Which of 9 crystals of three elements has a longitudinal speed of sound of 5.68 km/s, within 0.06 km/s? We calculate the longitudinal speed of sound for one candidate at a time, with PET-OMat-S in UPET 0.3.1.

Earlier calculations give the mean nearest-neighbour distance of each candidate. The table lists them.

| candidate | mean nearest-neighbour distance (Å) |
|---|---|
| Ag2SiTe3 (Cmc2_1) | 2.6202 |
| TaNbBi2 (Cm) | 2.8819 |
| Cd4HgS5 (R3m) | 2.5723 |
| Co3Ni3W2 (Amm2) | 2.5128 |
| Ta3NiSi4 (Pm) | 2.4290 |
| ZnCd7Se8 (P3m1) | 2.6481 |
| FePdPt2 (P4/mmm) | 2.7547 |
| In3AsP2 (C222_1) | 2.5985 |
| Gd2AgGe2 (P4/mbm) | 2.7791 |

Among crystals of three elements, a larger mean nearest-neighbour distance mostly goes with a lower longitudinal speed of sound, as earlier results show. This guides our next pick.

We start with Ag2SiTe3. The result is 3.15 km/s. The result lies below the target. The next candidate needs a smaller mean nearest-neighbour distance. We take Co3Ni3W2 (2.5128 Å) and get 5.66 km/s. This crystal fits the target of 5.68 km/s. We end the search here.